We search for the pressure at which the density of HgTe (P3_221) reaches 8.614 g/cm³ within 0.030 g/cm³, computing each run with rev-vdW-DF2 in CP2K 2026.2. The setup permits runs at 0, 0.5, 1 and 2 GPa. No intermediate or further settings enter the calculation.

We begin with a run at 0 GPa. It gives 8.476 g/cm³.

The current value is too low. Since pressure raises the density, the search moves to 0.5 GPa, which gives 8.635 g/cm³. The value falls within the tolerance. We stop the search.